In this example, the question is at which strain along [110] under uniaxial stress the minimum direct gap of ZrO2 (P4_2/nmc) reaches 5.346 eV, within 0.020 eV. To answer it, we run calculations with G0W0@PBE in VASP 6.6.1. These calculations start from structures that had already been relaxed with PBEsol. Before you choose, check which settings are available. The calculations exist only for 0, +1, +2 and +3 %.

The first calculation, at 0 %, gives 5.680 eV. Because we started at an extreme setting and the result was too high, there is only one direction left to go. Next comes +2 %, which gives 5.478 eV. Next, we draw a straight line through the last two points. It meets the target near +3.3 %, so we run at +3 %, the closest setting, and get 5.359 eV. We are now within the tolerance, which ends the search after three runs.